# Finding a wanted volume per atom among crystals that contain gallium

Target: a volume per atom of 22.1 Å³, within 0.6 Å³. The candidates are 14 crystals that contain gallium. Their volume per atom is calculated one by one with r2SCAN in the unnamed code.

The table below gives the known mean atomic mass of each candidate.

| candidate | structure | mean atomic mass (u) |
|---|---|---|
| Ga4Sb3As | P3m1 | 90 |
| ScAlGa4In2S12 | P1 | 48 |
| GaWS4 | C2/m | 64 |
| Al2Ga2SbN3 | Amm2 | 45 |
| Ga5Sb4N | P4/mmm | 85 |
| TiGa2 | I4/mmm | 62 |
| Ga3AlAs4 | Pm-3m | 67 |
| GaCu3 | Cu3Au type | 65 |
| AlGa6InSb6As2 | Imm2 | 90 |
| GaInAs2 | R-3m | 84 |
| ZnAlGaSiAs4 | I-4 | 61 |
| Ti3GaC2 | P6_3/mmc | 40 |
| ZnAl3GaCdO8 | R3m | 33 |
| GaCd2AgSe3S | Cm | 84 |

Earlier results cover crystals that contain gallium. In them, a larger volume per atom usually accompanies a higher mean atomic mass. That trend guides which candidate comes next. Ti3GaC2 is calculated first. Its volume per atom is 12.5 Å³. The result is too low. Next comes Ga3AlAs4, with a higher mean atomic mass of 67 u. Its value is 18.7 Å³. This lies below the target. The search moves to a higher mean atomic mass. The candidate is GaInAs2 (84 u), and it gives 20.9 Å³. That is too low. The next candidate has a higher mean atomic mass. It is Ga4Sb3As, with a mean atomic mass of 90 u. It gives 27.3 Å³. Linear estimate: the target lies at a mean atomic mass of about 85 u. Among those left, Ga5Sb4N is closest, with 85 u. It gives 22.5 Å³. It matches the target of 22.1 Å³. The search stops after five runs.